Control of volume per atom in HfMoSi (Pnma) by biaxial strain in the (001) plane

At which biaxial strain in the (001) plane does the volume per atom of HfMoSi (Pnma) come to 17.45 Å³, within 0.04 Å³? This question is addressed by SevenNet-l3i5 calculations performed with SevenNet. Runs are available exclusively at 0, +1.5, +3 and +4.5 %, and no intermediate settings were examined.

The search begins at +3 %, where the value is 17.17 Å³. The result to date is too low. It is established that stretching a crystal usually gives it more volume, so the search continues with +4.5 %, for which a value of 17.42 Å³ is obtained. This value meets the target within the tolerance, and no further calculations are required.